I wanted to find the biaxial strain in the (001) plane at which NiPtSiGe (Pm) has an in-plane stress of -3.0 GPa (tolerance 0.5 GPa), so I ran VASP 6.6.1 with PBE at several settings. Of all the settings, only -2.4, -1.2, +1.2 and +2.4 % are open to me for runs.

At -2.4 %, the first result was -6.0 GPa. The value so far was too low. Since more stretching needs more tensile stress, I knew which side to go to, and the next run at +1.2 % gave 2.6 GPa.

A linear estimate from the two latest runs gives about -1.1 %. The nearest available setting is -1.2 %, and there the result was -2.9 GPa. That falls within the tolerance, so I did not need further runs. It took three runs in all.